# Selecting a crystal from the carbon interstitials by its defect formation energy

The aim was to identify, among 13 carbon interstitials, a crystal whose defect formation energy is 1.3 eV to within 0.1 eV, with each candidate calculated in turn by PET-OMat-S in UPET. Table entries below give the maximum shift of a host atom of each candidate as known from earlier calculations.

```
candidate,crystal structure,defect,max. shift of a host atom (Å)
Zr3Au,Pm-3n,"C interstitial, cell of 33 atoms",0.364
V5Si3,P6_3/mcm,"C interstitial, cell of 33 atoms",0.055
PtIrSi2,P2_1/m,"C interstitial, cell of 33 atoms",0.782
TiNbAlC,P-3m1,"C interstitial, cell of 33 atoms",0.096
Al2Cu,antifluorite,"C interstitial, cell of 25 atoms",0.431
MoC,WC type,"C interstitial, cell of 37 atoms",0.068
ThAl3,P6_3/mmc,"C interstitial, cell of 25 atoms",0.140
CoNi3Si8,Pmmm,"C interstitial, cell of 25 atoms",0.604
W2MoN3,P-6m2,"C interstitial, cell of 25 atoms",0.546
ZrHf3N4,Imm2,"C interstitial, cell of 41 atoms",1.483
PdSbSe,P2_13,"C interstitial, cell of 25 atoms",0.905
Li,bcc,"C interstitial, cell of 55 atoms",0.770
Co23B6,Fm-3m,"C interstitial, cell of 30 atoms",0.454
```

The choice among the candidates is guided by earlier results for carbon interstitials, in which a larger maximum shift of a host atom mostly came with a higher defect formation energy. For the first candidate, the C interstitial in PdSbSe, the calculation gives 3.8 eV. With the result above the target, we turned to the C interstitial in Al2Cu, whose maximum shift of a host atom of 0.431 Å is smaller, and found 2.5 eV. The value lies above the target, and the next candidate, the C interstitial in ThAl3, has a smaller maximum shift of a host atom of 0.140 Å. It yields 0.9 eV. Being too low, this led us to a candidate with a larger maximum shift of a host atom, namely the C interstitial in Zr3Au (0.364 Å), for which the calculation gives 1.2 eV. As this value agrees with 1.3 eV within the tolerance, this is the crystal sought, and the search ends here.